Identification of a crystal with a prescribed volume per atom among crystals that contain tin

The task is to identify which of 13 crystals that contain tin has a volume per atom of 14.6 Å³ within 0.8 Å³. Candidates are calculated one after another with vdW-DF-cx, using SIESTA 5.4.2.

The table below summarizes the mean atomic mass of each candidate, which does not need to be calculated.

| candidate | structure | mean atomic mass (u) |
|---|---|---|
| Sn5Te2S3 | R-3m | 94 |
| HfWGeSnO8 | Imm2 | 57 |
| BaSnO3 | cubic perovskite | 61 |
| Zn4SiSnO8 | F-43m | 38 |
| CuAu2Sn | Pmm2 | 144 |
| SnO2 | I4_1/amd | 50 |
| SiGeSn2 | C2/m | 85 |
| SnTe2 | R-3m | 125 |
| SnTe | rock salt | 123 |
| GeSnTe2 | Cm | 112 |
| WSnTe4 | P-6m2 | 135 |
| SnSe | rock salt | 99 |
| CuSn3O4 | P4mm | 60 |

For crystals that contain tin, a higher mean atomic mass has been found in earlier results to go mostly with a larger volume per atom, and the selection was guided accordingly.

The search is started with SiGeSn2, which gives 28.6 Å³.

A crystal with a lower mean atomic mass is required because the result lies above the target. Zn4SiSnO8, with a mean atomic mass of 38 u, is calculated next and gives 10.8 Å³.

From a linear estimate, a mean atomic mass of about 48 u is expected to give the target. The calculation is therefore performed for SnO2 (50 u), the closest remaining candidate, giving 14.2 Å³.

As this value lies within the tolerance of the target, the search among the crystals was concluded with this candidate.